Identification of a crystal with a specified density among crystals that contain lithium

For 10 crystals that contain lithium, the task is to find one whose density equals 4.8 g/cm³ within 0.1 g/cm³, by calculating the density of single candidates in UPET with PET-OMAD-S.

The candidates and their previously known mean atomic masses are as follows.

| candidate | structure | mean atomic mass (u) |
|---|---|---|
| LiO | P6_3/mmc | 11 |
| Li2CuS2 | I-4 | 28 |
| Li3As | Fm-3m | 24 |
| LiBeSb | P6_3mc | 46 |
| LiZnAs | half-Heusler | 49 |
| Li2GaPd | F-43m | 48 |
| Li2PdBr4 | P4/mmm | 63 |
| LiCdAg2 | Heusler | 84 |
| Li6ZnS4 | P6_3mc | 21 |
| LiInCuS3 | Imm2 | 47 |

In earlier results for crystals that contain lithium, the mean atomic mass and the density mostly rise together: a higher mean atomic mass goes with a higher density. This trend is used in selecting the next candidate.

The search begins with LiO, giving 2.4 g/cm³.

As the last result is too low, LiBeSb, with a higher mean atomic mass (46 u), was calculated next and gave 4.6 g/cm³.

A linear estimate from the last two points places the target near a mean atomic mass of 49 u. The closest remaining candidate is LiZnAs, at 49 u, which yielded 4.8 g/cm³.

The target of 4.8 g/cm³ is thereby met within the tolerance, and this crystal is identified as the one sought.